**Effect of biaxial strain in the (0001) plane on the density of WMo6 (R-3)**

At which biaxial strain in the (0001) plane does the density of WMo6 (R-3) reach 11.66 g/cm³, within 0.01 g/cm³? Calculations with MACE-MPA-0 in MACE answer this question. Calculations can only be run at -3, -2, -1 and 0 %.

With the first setting, 0 %, the value is 11.46 g/cm³.

So far the value is too low. Since stretching a crystal usually lowers its density, the next setting lies on the side that corrects this, and -2 % gives 11.66 g/cm³. Since the result falls within the tolerance of the target, the search ends.